## On the choice of biaxial strain in the (0001) plane that gives WC (WC type) a desired product of resistivity and mean free path

This section follows a search for the biaxial strain in the (0001) plane that gives WC (WC type) a product of resistivity and mean free path of 25.21 ×10⁻¹⁶ Ω m², within 0.09 ×10⁻¹⁶ Ω m², the product of resistivity and mean free path being calculated with PBE in VASP. The search is confined to the settings 0, +1, +2 and +3 %, since these are the only ones at which a run can be made.

The first run, at +1 %, gives 25.97 ×10⁻¹⁶ Ω m².

Being too high, this calls for a change of setting, but its direction cannot be told from one run. A second run at +2 % gives 25.26 ×10⁻¹⁶ Ω m².

The result falls within the tolerance of the target, and the search is complete after two runs.